The aim is to find, among 8 films with (11-20) faces that contain phosphorus, one with a work function of 4.50 eV, within 0.03 eV. Candidates are calculated one by one with PBEsol in the unnamed plane-wave code.

Previously calculated mean nearest-neighbour distance for each candidate:

\begin{tabular}{lrrr}
\hline
candidate & crystal structure & film & mean nearest-neighbour distance (Å) \\
\hline
EuZn2P2(11-20) & P-3m1 & 8.0 Å & 2.4720 \\
CdGeAsP(11-20) & R3m & 6.1 Å & 2.4110 \\
Ta10Ga2B3P5(11-20) & – & 8 Å, Ga at the surface & 2.3133 \\
AlGaPN(11-20) & R3m & 5.1 Å & 1.9161 \\
MoP(11-20) & WC type & 9.6 Å & 2.4041 \\
Ta2AsP(11-20) & P-6m2 & 6.6 Å & 2.4820 \\
VP(11-20) & NiAs type & 12.4 Å & 2.3238 \\
Sc2BiP(11-20) & P6\_3/mmc & 5.7 Å & 2.6234 \\
\hline
\end{tabular}

Trend from earlier results, limited to films with (11-20) faces that contain phosphorus: larger mean nearest-neighbour distance, mostly smaller work function. Candidates are picked accordingly.

Starting with Sc2BiP(11-20) gives a work function of 3.95 eV. This is too low, so the next candidate has a smaller mean nearest-neighbour distance: MoP(11-20), with 2.4041 Å. It gives 4.60 eV. From the last two points, a linear estimate points to a mean nearest-neighbour distance of roughly 2.4378 Å. CdGeAsP(11-20), with 2.4110 Å, is the nearest candidate left. Its result is 5.06 eV. The result for CdGeAsP(11-20) moved away from the target, against the rule of thumb. Mean nearest-neighbour distance alone does not decide the outcome. The search continues. Since the value is above the target, a candidate with a larger mean nearest-neighbour distance follows: Ta2AsP(11-20), at 2.4820 Å. Result: 4.48 eV. This is the crystal sought, and the search ends.